Which of the crystals of four elements has the wanted density

This search goes through 17 crystals of four elements to find one whose density is 8.935 g/cm³, within 0.300 g/cm³. Candidates are run one at a time with PET-OMat-S in UPET. Each candidate's mean atomic mass is known in advance. The values are:

| candidate | mean atomic mass (u) |
|---|---|
| AlCo4CuSe8 (F-43m) | 68.4 |
| MgZnTeSe (R3m) | 74.1 |
| In3Ni2Au3Pd4 (P3m1) | 123.2 |
| Lu2FeRuSi2 (P-4m2) | 93.8 |
| Ta5NbC3N3 (Imm2) | 89.6 |
| In3CuAg3Sn (Pmm2) | 106.3 |
| Hf2WSiO8 (R3m) | 58.1 |
| AlAgSb4O12 (P2/m) | 45.2 |
| ZrHfTi2O8 (P422) | 41.1 |
| Cu3Ag3GeSn (Pmm2) | 88.2 |
| Co2NiPtSi8 (R3m) | 49.7 |
| Si3GeSn2N8 (C2) | 36.2 |
| Mg2ZnCoF8 (P-1) | 27.1 |
| In4SbAsP2 (R3m) | 89.7 |
| Hf2NiPtGe2 (P-4m2) | 126.0 |
| Ti6CrAlC4 (P-6m2) | 34.5 |
| HfNb2CN2 (P3m1) | 67.4 |

Among crystals of four elements, a higher mean atomic mass has mostly gone with a higher density in earlier results, and the search uses this to choose the next candidate. The first candidate is Co2NiPtSi8, and its density comes out as 5.991 g/cm³. The result is below the target. We move to a crystal with a higher mean atomic mass, Cu3Ag3GeSn at 88.2 u, and obtain 8.968 g/cm³. This is the crystal the search was looking for.